The aim of this search is the pressure that brings the minimum direct gap of Si (Cmcm) to 0.53 eV within 0.01 eV. All runs use PBE in CP2K. Runs are possible only at 0, 2, 4, 6 and 8 GPa, so the answer has to come from these settings.

At 0 GPa I get 0.62 eV. Since the first value, taken at one end of the available settings, was too high, the remaining candidates all lie on a single side. Next comes 4 GPa, and it gives 0.53 eV. This result lies within the tolerance, and I ended the search at this point.